Tuning the minimum direct gap of GaTe (single layer) through the biaxial strain in its plane

We want to know the biaxial strain in its plane for which the minimum direct gap of GaTe (single layer) comes to 1.956 eV within 0.030 eV. Calculations with PBEsol, carried out in VASP 6.6.1, will tell us. Keep in mind that runs are available only at 0, +0.75, +1.5 and +3 %, so the answer has to be one of these values.

A first run at +3 % gives a value of 1.340 eV. Run one took an extreme setting and fell short. Settings on one side are all that is left. Trying +0.75 % gives 1.784 eV. A linear estimate from the last two runs puts the target at roughly -0.12 %. The nearest setting available is 0 %, which gives 1.948 eV. This lies within the tolerance of the target, so the search ends here.